Setting the surface energy of Ti2GaSeS2 (C2) by way of the thickness of a film with (100) faces

The question is at what thickness of a film with (100) faces the surface energy of Ti2GaSeS2 (C2) equals 0.501 J/m², give or take 0.030 J/m². Each run is a PBEsol calculation in VASP 6.6.1. Calculations can be done at 3.5, 7.1, 10.6 and 14.1 Å and at no other setting.

A first run at 14.1 Å comes out at 0.231 J/m².

We started at the end of the range, and the result came out too low. That leaves settings on one side only. Next is 10.6 Å, which gives 0.493 J/m². Close enough to the target of 0.501 J/m². The search ends after two runs.